Which of 14 crystals of space group Fmm2 has a formation energy of −0.9360 eV/atom, within 0.0800 eV/atom? The formation energy is calculated with rev-vdW-DF2 in VASP, one candidate at a time. The volume per atom of each candidate is known from earlier calculations and is listed below.

```
candidate,volume per atom (Å³)
B8PN7,9.8
In2B3N5,11.5
Cr3InCl4O4,16.8
Sr2Pb2SO3,21.2
Cd3Sn5S8,24.8
BN,8.9
AlB2As3,21.5
AlB2Sb3,25.1
InB2As3,21.2
Cd3Sn5O8,17.7
Zn8SeS7,19.0
Pb8SeS7,26.3
CuSn3O4,17.4
Sn8SeS7,24.5
```

Previous results for crystals of space group Fmm2 relate the two properties. Those with a larger volume per atom mostly have a higher formation energy, and this directs the choice. For the first candidate, AlB2As3, the calculated formation energy is 0.4360 eV/atom. Since the value is too high, the search moves to a smaller volume per atom. In2B3N5, with 11.5 Å³, gives −0.3982 eV/atom. A value above the target calls for a smaller volume per atom. The choice is BN, whose volume per atom is 8.9 Å³, and its result is −1.3653 eV/atom. A straight line through the last two results puts the target at a volume per atom of about 10.1 Å³. Of the remaining candidates, B8PN7 is nearest, with 9.8 Å³. It gives −0.9342 eV/atom. B8PN7 meets the target with −0.9342 eV/atom.